For GeSe (single layer), the electron affinity should reach 3.353 eV, within 0.007 eV. The task is to find the share of Se replaced by S at which this happens. Each run is an optB86b-vdW calculation in VASP. The structures used here come from an earlier relaxation with PBEsol. Runs are possible only at the following settings: 0, 25, 50, 75 and 100 %.

At 25 %, the first run gives 3.423 eV. So far the value is too high. A single run cannot show the direction. The next run is at 0 %. It gives 3.449 eV.

The last two runs define a straight line. This line reaches the target at roughly 92 %. The run at the nearest setting, 100 %, gives 3.315 eV. Following a straight line through the last two points, the target lies near 72 %. The next run is therefore at 75 %. It gives 3.353 eV. The result matches 3.353 eV within the tolerance. So the search stops after four runs.